The question is at which biaxial strain in the (111) plane the density of SrSnO3 (cubic perovskite) reaches 6.025 g/cm³, within 0.020 g/cm³. We answer it with AM05 calculations in VASP 6.6.1. Any run has to use one of -1.5, 0, +1.5 and +3 %. Settings in between are not available.

Starting from 0 %, we obtain 6.270 g/cm³. The current value is too high, and stretching a crystal usually lowers its density. So the next run uses +3 %. The result is 6.031 g/cm³. The result matches 6.025 g/cm³ within the tolerance, which ends the search after two runs.